# Selection of a crystal with a target ionisation energy from films with (11-20) faces

Among 14 films with (11-20) faces, the one with an ionisation energy of 3.790 eV, within 0.090 eV, was sought. The ionisation energy was calculated for one candidate at a time with LDA in SIESTA 5.4.2. Prior to these calculations, the structures were relaxed with PBEsol.

Values of the band gap, obtained in earlier calculations, are available for all candidates and are listed below.

```
candidate         crystal structure             film  band gap (eV)
MgAlGaO4(11-20)                 R3m            4.7 Å           2.75
Zn5Se2S3(11-20)                 R3m            5.8 Å           2.75
CaAlAs(11-20)                  P3m1            5.9 Å           0.29
AlBAsN(11-20)                   R3m            6.5 Å           1.14
GeSe(11-20)                     R3m            9.8 Å           0.59
GaAlAs2(11-20)                  R3m            6.0 Å           0.25
ScZnGaO4(11-20)                 R3m            8.2 Å           2.64
Zn4TeSe2S(11-20)               P3m1           10.0 Å           1.82
ScGa2InN4(11-20)               P3m1            6.7 Å           1.56
Ga3In2Sb5(11-20)                R3m            4.4 Å           1.06
NaLi5P2(11-20)                 P3m1           10.8 Å           1.13
ScGaN2(11-20)                   R3m            9.9 Å           1.72
Si3Ge2Sn(11-20)                P3m1  8.1 Å, H-capped           1.18
AlGaPN(11-20)                   R3m            6.9 Å           0.63
```

The selection was guided by earlier results for films with (11-20) faces, in which a larger band gap is mostly accompanied by a higher ionisation energy.

For Si3Ge2Sn(11-20), the first candidate, the calculation gave 4.694 eV.

This result is too high, so a candidate with a smaller band gap was taken next: CaAlAs(11-20), with a band gap of 0.29 eV. It gave 3.824 eV.

With this, the sought crystal was found after two runs in total.